Among 8 crystals of space group I-4, one with a longitudinal speed of sound of 5.718 km/s, within 0.090 km/s, is wanted. Calculations with PET-OMAD-S in UPET treat one candidate at a time.

Previous calculations supply the volume per atom for all candidates. They are listed below.

| candidate | volume per atom (Å³) |
|---|---|
| BeSO4 | 11.9 |
| InTlCu2Se4 | 24.6 |
| AlGaHgS4 | 22.1 |
| Ag2AsPN4 | 11.8 |
| BAsO4 | 11.6 |
| TiSnS4 | 25.7 |
| ZnAl2Te4 | 29.8 |
| ZnCuAgGeS4 | 19.5 |

Among crystals of space group I-4, a larger volume per atom has in earlier results mostly gone together with a lower longitudinal speed of sound. The search draws on this tendency.

We begin with TiSnS4, which gives 2.785 km/s. The result falls short of the target. We therefore turn to Ag2AsPN4, whose volume per atom of 11.8 Å³ is smaller. Its value is 5.979 km/s. The straight line through the previous two results points to a volume per atom of about 12.9 Å³. The nearest candidate left is BeSO4, whose volume per atom is 11.9 Å³. The result is 5.733 km/s. The tolerance is satisfied. The search ends with this crystal.